Here the band gap of Lu2ScInN4 (I-4m2) should come out at 0.50 eV, within 0.01 eV. The unknown is the biaxial strain in the (110) plane. We search for it with PBE runs in VASP 6.6.1. Structural relaxation was done first, with PBEsol, not with the method used for the values here. Bear in mind that the runs are limited to -2.25, -1.5, -0.75 and 0 %.

To begin, we take 0 %. This yields 0.61 eV.

Starting at an extreme setting gave a value that was too high. Only one direction is now open. The next run uses −0.75 % and returns 0.56 eV.

A linear estimate from the last two points puts the target near −1.65 %. We run at −1.5 %, the closest setting on offer, and get 0.50 eV.

The target is met, so the search finishes.